For Na4CuPdF8 (P-1), we searched for the biaxial strain in the (001) plane that brings the mean nearest-neighbour distance to 2.031 Å, allowing a deviation of 0.001 Å, using r2SCAN as implemented in the unnamed plane-wave code. Runs are available at -1.2, 0, +1.2 and +2.4 % and at no other settings.

Our first calculation was done at -1.2 %. It yields 2.025 Å.

The value so far is too low. Since stretching a crystal usually moves its atoms apart, the next run moved to 0 %, which gave 2.031 Å.

That result lies within the tolerance, and no further runs were needed. The search took two runs in total.